The question addressed here is at which biaxial strain in the (110) plane the in-plane stress of MnAl2Co (P4/mmm) reaches −2.2 GPa, within 0.5 GPa, and calculations with MACE at the MACE-MPA-0 level are used to answer it. Calculations are available only at -2.4, -1.2, +1.2 and +2.4 %, so the answer has to be drawn from these settings.

The opening run is made at +2.4 % and returns 4.3 GPa.

The result so far was too high, and since more stretching needs more tensile stress, the next run used −1.2 %, which gave −2.4 GPa.

Since this meets the target of −2.2 GPa within the tolerance, the search ended here, having required two runs in all.